This section describes a search: at which pressure does the band gap of LiC (Immm) come to 3.45 eV, within 0.01 eV? The calculations were done with r2SCAN, using GPAW 26.7.0. Keep in mind that calculations can be run only at 0, 2, 4 and 8 GPa, so the answer has to be one of these settings.

The first run, at 0 GPa, gives 3.75 eV. Because the first run already sat at the end of the range and came out too high, every remaining setting lies on one side of it. We therefore continued with 4 GPa and obtained 3.59 eV. The last two points, joined by a straight line, suggest about 7.5 GPa. We take the nearest available setting, 8 GPa, which gives 3.45 eV. With this result inside the tolerance, the search is complete. It took three runs in total.